Matching a wanted formation energy among crystals of space group R3m that contain nitrogen

We search 14 crystals of space group R3m that contain nitrogen for a formation energy of -0.4841 eV/atom, allowing a deviation of 0.0600 eV/atom. The calculations, one candidate at a time, use LDA in CP2K.

Before starting, we gather the volume per atom of each candidate from earlier calculations in the following table.

```
candidate   volume per atom (Å³)
Sc3AlInN5                 10.638
AlBAsN                    12.042
GaInN2                    13.219
Al2Ga3N5                  10.808
Ga3In2As4N                21.714
AlBPN                     11.176
YSc3AlN5                  10.919
Ga4InSbN4                 14.879
BAsN2                     11.848
Sc2Al2GaN5                11.849
Ga3In2N5                  12.806
AlGaAsN                   16.097
Ga3Sb2N5                  13.396
In2SbN                    23.120
```

Among crystals of space group R3m that contain nitrogen, earlier results show that the formation energy is mostly higher when the volume per atom is larger, which gives us a sensible order in which to test the candidates.

As a first candidate we take Ga3In2As4N, which gives -0.2021 eV/atom.

Since we are above the target, the next candidate should have a smaller volume per atom. We choose AlGaAsN, whose volume per atom is 16.097 Å³, and get -0.3882 eV/atom.

A straight line through the last two results puts the target at a volume per atom of about 13.202 Å³. Nearest remaining: GaInN2 (13.219 Å³), which gives -0.4246 eV/atom.

This is the crystal we wanted, found after three runs.